Which of 9 crystals of space group C2/m has a maximum zone-centre phonon frequency without LO shift of 346.11 cm⁻¹, within 10.00 cm⁻¹? Candidates are calculated one at a time with PET-OMAD-S in UPET. For each candidate, the mean nearest-neighbour distance has been calculated before. These values are summarised in the table that follows.

```
candidate   mean nearest-neighbour distance (Å)
Hf3Ti2TaN6                                 2.18
Sc5InN6                                    2.22
HfMoN2                                     2.18
Mo6C5                                      2.13
HfMoN2O2                                   1.92
Sc5AlN6                                    2.18
Sc5GaN6                                    2.20
InPt4Sb                                    2.66
Nb3Al8                                     2.70
```

The choice of candidates is guided by earlier results for crystals of space group C2/m. In these, the maximum zone-centre phonon frequency without LO shift is mostly lower when the mean nearest-neighbour distance is larger.

The first calculation, for Sc5AlN6, gives 680.46 cm⁻¹. Too high a result calls for a larger mean nearest-neighbour distance. The candidate Nb3Al8, at 2.70 Å, gives 349.89 cm⁻¹. The result agrees with the target of 346.11 cm⁻¹ within the tolerance. This crystal is the one looked for.